The aim is to locate the pressure for which the mean nearest-neighbour distance of BaZr2PbO6 (Amm2) comes to 2.146 Å within 0.002 Å, using PBEsol in CP2K. The choice is restricted to 0, 3, 6, 9 and 12 GPa, since those are the only settings at which runs can be made.

The search begins at 9 GPa, which gives 2.155 Å.

At this point the result is too high. We know that pressure usually brings the atoms closer together, so the search moves to 12 GPa, and that run gives 2.147 Å.

That meets the target within the tolerance, so we can stop here.